# The biaxial strain in the (111) plane at which Ru (fcc) reaches the Fermi velocity I was after

For Ru (fcc), I searched for the biaxial strain in the (111) plane that sets its Fermi velocity to 6.703 ×10⁵ m/s, within 0.010 ×10⁵ m/s, using PBEsol in FLEUR. The structures themselves come from an earlier relaxation with r2SCAN. The settings available to me were limited to -1, -0.5, 0, +0.5 and +1 %.

At 0 %, the result is 6.834 ×10⁵ m/s.

Too high, but a single run does not show which way the value moves. A second run at +1 % gives 6.697 ×10⁵ m/s.

This falls within the tolerance, and I stopped there.

Interpolated between the runs, the point of exactly 6.703 ×10⁵ m/s comes at about +0.956 %.